Using FLEUR MaX-R8.1 with PBE, the search determines the biaxial strain in its plane at which the band gap of Sb2Te2Se (single layer) equals 0.56 eV, within a tolerance of 0.01 eV. Calculations are limited to a fixed set of settings, namely -0.5, 0, +0.5 and +1 %.

The initial run is made at 0 % and returns 0.65 eV. Because the result is too high and one run cannot tell which way to go, +0.5 % is tried as a second setting, giving 0.61 eV. Drawing a straight line through the two most recent results puts the target near +1.12 %, so the next run uses the closest available setting, +1 %, and obtains 0.56 eV. The result is within the tolerance, so the workflow accepts it and stops the search.